At which biaxial strain in the (111) plane does the density of Pd (fcc) come to 12.16 g/cm³, within 0.02 g/cm³? Runs with MEAM in LAMMPS were made to find out. Only the settings -1.5, -0.75, 0, +0.75 and +1.5 % were available for the runs.

The search began at −1.5 %, which gave 12.20 g/cm³.
The value so far was too high. Since stretching a crystal usually lowers its density, the next run used 0 %, which gave 12.02 g/cm³.
The results at −1.5 % and 0 % bracketed the target. A run at −0.75 %, between them, gave 12.11 g/cm³.
The search ended without a match. The settings −1.5 % and −0.75 % are neighbours, and their results bracketed 12.16 g/cm³, yet both fell outside the tolerance. The nearest was −1.5 %, at 12.20 g/cm³. Linear interpolation between them placed the target at about −1.17 %.

A record of all runs, in the order in which they were performed, is given below.

```
strain (%)  density (g/cm³)
−1.5                  12.20
0                     12.02
−0.75                 12.11
```